NbN (WC type): setting the maximum zone-centre phonon frequency without LO shift by shear strain between [11-20] and [0001]

The question is which shear strain between [11-20] and [0001] brings the maximum zone-centre phonon frequency without LO shift of NbN (WC type) to 555 cm⁻¹, within 1 cm⁻¹. Calculations with MACE-MPA-0 in MACE answer it. Runs are possible only at 0, +1.2, +2.4 and +3.6 %.

Starting at 0 % yields 547 cm⁻¹. The first setting lay at the edge of the range. The resulting value was too low. The search could only continue in one direction. It continued with +2.4 %. The value there is 555 cm⁻¹. This is within the tolerance. The search ends.